# Finding the biaxial strain in its plane at which TlBr (single layer) reaches a target minimum direct gap

We now ask at which biaxial strain in its plane the minimum direct gap of TlBr (single layer) reaches 3.828 eV, to within 0.008 eV, and we answer this with calculations using HSE06@PBE in GPAW. The geometries entering these calculations come from a prior relaxation with PBE. We should keep in mind that runs are possible only at 0, +0.8, +1.6 and +3.2 %.

The first run, at 0 %, gives 3.792 eV. A value that is too low at an end of the range tells us which way to go, since settings exist on one side only. The next step is +1.6 %, and this run gives 3.871 eV. The straight line through the two most recent runs crosses the target at about +0.73 %. Taking the closest available setting, +0.8 %, we find 3.829 eV. Since this is within the tolerance of the target, the search ends at this point.